This section searches 8 crystals that contain lead for a formation energy of −0.436 eV/atom, with a tolerance of 0.060 eV/atom. The formation energy of each candidate is computed in turn with VASP at the PBE level.

From earlier calculations, the mean nearest-neighbour distance of each candidate is known. The values are given in the following table.

```
candidate     structure  mean nearest-neighbour distance (Å)
ZnCd3PbTe4Se       C222                                2.772
CaPbF4           P4/mmm                                2.455
SnPbTeS              Pm                                2.850
CsTl3Pb4Br12         Pm                                3.083
ZnSn2PbO6            Cm                                2.056
ZnPb2S3          I4/mmm                                2.499
Zn3PbTe4           P3m1                                2.734
Ba2PbO4            Pbam                                2.367
```

Earlier results for crystals that contain lead show that those with a larger mean nearest-neighbour distance mostly have a higher formation energy. This was used to guide the choice.

1. For the first candidate, SnPbTeS, the result is −0.356 eV/atom.
2. The value is above the target, and ZnCd3PbTe4Se, with a smaller mean nearest-neighbour distance of 2.772 Å, is tried next. It gives −0.403 eV/atom.

With this result the search is complete: this crystal is the one required.